For Ba2ZrTiO6 (P4/mmm), we look for the biaxial strain in the (110) plane giving a density of 6.11 g/cm³, accepting results within 0.01 g/cm³. The calculations use SevenNet-0+D3(BJ) in SevenNet 0.13.0. The permitted settings are fixed at -2.4, -1.6, -0.8 and 0 %, and no other values can be requested.

A first calculation at 0 % returns 6.05 g/cm³. At this point the result is too low. It is known that stretching a crystal usually lowers its density, so the search moves to −0.8 %, obtaining 6.11 g/cm³. This meets the target of 6.11 g/cm³ within the tolerance, which concludes the search.